The task is to find which of 9 crystals of space group Cmmm has a net spin moment per atom of 0.21 μB, within 0.05 μB. For this, the net spin moment per atom of one candidate after another is calculated with RPBE, using SIESTA. The density of states near the Fermi level of each candidate is known from earlier calculations and is listed in the following table.

| candidate | DOS within 0.2 eV of the Fermi level (states/eV per atom) |
|---|---|
| VCrO4 | 0.4 |
| TiTaO4 | 0.5 |
| NbCrO4 | 0.1 |
| Co3Cu | 1.2 |
| Co3Rh | 1.3 |
| VMnO4 | 0.3 |
| TaCrO4 | 0.1 |
| HfVCo4Si4 | 0.6 |
| Co3Ru | 1.4 |

The choice of candidates can be guided by earlier results for crystals of space group Cmmm. In those, the net spin moment per atom was mostly larger when the density of states near the Fermi level was higher.

The search is started with TiTaO4. Its net spin moment per atom comes out as 0.14 μB. The result lies below the target. For this reason HfVCo4Si4 is taken next, as its density of states near the Fermi level is higher (0.6 states/eV per atom). A value of 0.19 μB is obtained. Since the result is close enough to the target, 0.21 μB, this crystal is taken as the answer.